For Y2AlBN4 (Cm), we seek the pressure at which the lattice parameter c comes to 6.1741 Å within 0.0030 Å, using r2SCAN calculations in VASP 6.6.1. Calculations are available only at 0, 2.5, 5, 7.5 and 10 GPa, so the answer must be chosen from these settings.

A first calculation at 0 GPa yields 6.1859 Å.

Because pressure usually shortens the lattice parameters, a value that is too high calls for a move to 2.5 GPa. That setting gives 6.1745 Å.

This agrees with the target of 6.1741 Å within the tolerance, so the search ends after two runs.